**Searching crystals that contain nickel for a wanted maximum atomic spin moment**

Among 16 crystals that contain nickel, I'm looking for one whose maximum atomic spin moment comes to 3.0 μB, within 0.1 μB. Method: r2SCAN in GPAW, one candidate per run. Structures: relaxed earlier with PBEsol, then used as they were.

We already have the density of states near the Fermi level for all candidates from earlier calculations:

| candidate | structure | DOS within 0.2 eV of the Fermi level (states/eV per atom) |
|---|---|---|
| NiRh2 | P-3m1 | 1.334 |
| NiCu | P4/nmm | 0.773 |
| MnNiAuGe | F-43m | 0.502 |
| VNiSi | half-Heusler | 1.109 |
| Ni2Pd | I4/mmm | 1.193 |
| CoNiSi | half-Heusler | 1.188 |
| FeNi | R-3m | 0.816 |
| MnNiSb | half-Heusler | 0.246 |
| Ni2Au | I4/mmm | 0.935 |
| CoNiB | Ima2 | 0.702 |
| Fe2Co2Ni3Pd | Pmm2 | 0.556 |
| Fe5Co2NiPt2 | P4/mmm | 0.591 |
| MnGaNi2 | Heusler | 0.684 |
| Fe2NiPt | Pmmm | 0.560 |
| MnCoNiGe | F-43m | 0.376 |
| AlCoNiRu | F-43m | 0.682 |

Among crystals that contain nickel, a higher density of states near the Fermi level has mostly gone with a smaller maximum atomic spin moment in earlier results, so the search uses that as a guide.

1. The first run is for MnNiSb: 3.8 μB.
2. The result is above the target, so the next candidate should have a higher density of states near the Fermi level. MnNiAuGe has 0.502 states/eV per atom and comes out at 3.9 μB.
3. Against the rule of thumb, MnNiAuGe moved away from the target. Density of states near the Fermi level is a guide, not the whole story. Since the result exceeds the target, the next choice is NiCu, whose density of states near the Fermi level of 0.773 states/eV per atom is higher. It yields 0.7 μB.
4. The last two results, joined by a straight line, point to a density of states near the Fermi level of about 0.578 states/eV per atom. Among the candidates left, Fe5Co2NiPt2 is nearest, with 0.591 states/eV per atom, and gives 3.1 μB.

This crystal fits the target of 3.0 μB. The search ends here.